The search looks among 10 films with (110) faces for one with an electron affinity of 4.5 eV ± 0.1 eV. Candidates are calculated one by one with HSE06 in VASP. The geometries come from a prior relaxation with PBEsol. For each candidate, the band gap is known from earlier calculations:

<table>
<tr><th>candidate</th><th>crystal structure</th><th>film</th><th>band gap (eV)</th></tr>
<tr><td>CdS(110)</td><td>zinc blende</td><td>6.2 Å</td><td>2.8</td></tr>
<tr><td>HgSe(110)</td><td>zinc blende</td><td>8.8 Å</td><td>1.3</td></tr>
<tr><td>KF(110)</td><td>–</td><td>11 Å, K at the surface</td><td>6.2</td></tr>
<tr><td>YbH2(110)</td><td>Pnma</td><td>7.4 Å</td><td>3.6</td></tr>
<tr><td>HfTiO4(110)</td><td>I4_1md</td><td>9.4 Å</td><td>4.6</td></tr>
<tr><td>Pb2SeS(110)</td><td>P4/mmm</td><td>9.0 Å</td><td>1.2</td></tr>
<tr><td>GaAs(110)</td><td>zinc blende</td><td>6.0 Å</td><td>0.8</td></tr>
<tr><td>Ti3Sn3Se2S10(110)</td><td>–</td><td>8 Å, Se at the surface</td><td>1.3</td></tr>
<tr><td>Lu2Si2O7(110)</td><td>C2/m</td><td>15.9 Å</td><td>5.8</td></tr>
<tr><td>AlP(110)</td><td>zinc blende</td><td>11.6 Å</td><td>1.9</td></tr>
</table>

Earlier results show a trend for films with (110) faces. Those whose band gap is larger mostly have a smaller electron affinity, and this guides the selection.

1. The first candidate is KF(110), with an electron affinity of 0.9 eV.
2. Below target, so the search moves to Pb2SeS(110), with a smaller band gap (1.2 eV), and obtains 3.4 eV.
3. To bring the value up, GaAs(110) is chosen for its smaller band gap of 0.8 eV. It yields 4.6 eV.

With this result the crystal in question is found, after three runs.